Screening crystals that contain calcium for a target effective electron mass

Which of 8 crystals that contain calcium has an effective electron mass of 0.67 mₑ, within 0.01 mₑ? The effective electron mass is calculated with GLLB-SC in GPAW, one candidate at a time. Before the calculations, each structure was relaxed with PBE+D3(BJ). Earlier calculations give the band gap of each candidate:

```
candidate,structure,band gap (eV)
Ca2SnPbF8,P4mm,5.54
CaMgPBr,R3m,3.55
CaMgCl4,P2/m,8.78
CaMgPCl,R3m,3.58
CaClF,P3m1,8.58
CaZn2CdBr8,P-1,4.84
Ca4PI5,I4/mmm,4.06
CaMgPI,R3m,3.47
```

For crystals that contain calcium, a larger band gap has mostly gone with a larger effective electron mass in earlier results. The choice is guided by that.

First up: Ca4PI5, with an effective electron mass of 0.46 mₑ. With the value too low, Ca2SnPbF8 is tried next for its larger band gap of 5.54 eV. Result: 0.67 mₑ. This is the crystal that was looked for. It meets 0.67 mₑ, and the search needed two runs.